Locating a prescribed density among crystals that contain chlorine

This section reports on a search among 11 crystals that contain chlorine for one with a density of 2.746 g/cm³, with a tolerance of 0.100 g/cm³. Each candidate is calculated in turn with MACE-MPA-0 in MACE 0.3.16. The search can draw on the mean atomic mass, which is known for each candidate and listed below.

| candidate | mean atomic mass (u) |
|---|---|
| Li12IBr2Cl9 (C2/m) | 29 |
| CsSrI2Cl (P4/mmm) | 102 |
| RbKCl2 (P4/mmm) | 49 |
| Ag10P2S8ICl3 (Cm) | 68 |
| Li10PNCl4 (Pm) | 16 |
| LiCl (rock salt) | 21 |
| Cs3ClO (Pnma) | 90 |
| In4Tl4I3Br4Cl (I4mm) | 126 |
| K2CuSbCl6 (Fm-3m) | 48 |
| Cu2H3ClO3 (R-3m) | 24 |
| K4Na4I3ClO2 (Amm2) | 50 |

The choice among the candidates draws on earlier results for crystals that contain chlorine, in which those with a higher mean atomic mass mostly also have a higher density. The search started from RbKCl2, for which the calculated density is 2.312 g/cm³. The last result is too low, so a crystal with a higher mean atomic mass was taken next: Ag10P2S8ICl3, with a mean atomic mass of 68 u. It gave 4.875 g/cm³. The last two results, taken on a straight line, point to a mean atomic mass of approximately 52 u. This is best matched among the remaining crystals by K4Na4I3ClO2, with 50 u. The result was 2.686 g/cm³. As this agrees with the target of 2.746 g/cm³, the crystal in question is the one sought, found after three runs.